**Picking one of the crystals of three elements to match a density**

Calculations with BLYP in Quantum ESPRESSO 7.5, done one candidate at a time, were used to find which of 14 crystals of three elements has a density of 5.2 g/cm³, within 0.3 g/cm³.

Candidates with their known mean atomic mass:

\begin{tabular}{lr}
\hline
candidate & mean atomic mass (u) \\
\hline
TiPtSi2 (P4/mmm) & 74.78 \\
LaOF (half-Heusler) & 57.97 \\
Nb2CN (Pmm2) & 52.96 \\
TiTa3C4 (Cmmm) & 79.85 \\
Ta3AlC4 (Cmmm) & 77.23 \\
TiMoN2 (P6\_3/mmc) & 42.96 \\
AlRu2Mo (Heusler) & 81.27 \\
Fe3PdN (Pm-3m) & 57.59 \\
ZrSiO4 (Cmmm) & 30.55 \\
FeRu2Si (Heusler) & 71.52 \\
TiNiSi2 (P4/mmm) & 40.68 \\
HfNbO4 (P-4m2) & 55.90 \\
LaOF (P4/nmm) & 57.97 \\
Ca3PbF8 (Pm-3m) & 39.95 \\
\hline
\end{tabular}

Previous results for crystals of three elements say that a higher mean atomic mass mostly means a higher density, at least within this group. The search relies on that. The calculated density of Ca3PbF8, the first candidate, is 4.3 g/cm³. That is below target. Next is TiMoN2, with a higher mean atomic mass of 42.96 u. Result: 6.9 g/cm³. Above target, so the next candidate has a lower mean atomic mass: TiNiSi2 at 40.68 u. It gives 5.0 g/cm³. That is close enough to 5.2 g/cm³ to be within the tolerance, so this crystal is the one sought.